A search over pressure for a given maximum zone-centre phonon frequency without LO shift in MgGeN2 (R3m)

For MgGeN2 (R3m), we look for the pressure that brings the maximum zone-centre phonon frequency without LO shift to 819 cm⁻¹, allowing a tolerance of 3 cm⁻¹. Each run is a calculation with PBE in VASP. The calculations are limited to a fixed set of settings, namely 0, 5, 10 and 15 GPa, and no values in between are available.

Starting at 0 GPa, we find 794 cm⁻¹. The first run used a setting at one end of the available range, and its value came out too low. Only settings on one side remain, so the next run uses 10 GPa. It gives 841 cm⁻¹. From a linear estimate based on the last two runs, the target should lie near 5.3 GPa. The run at 5 GPa, as close as the settings allow, gives 819 cm⁻¹. This result is within the tolerance, so the search is finished.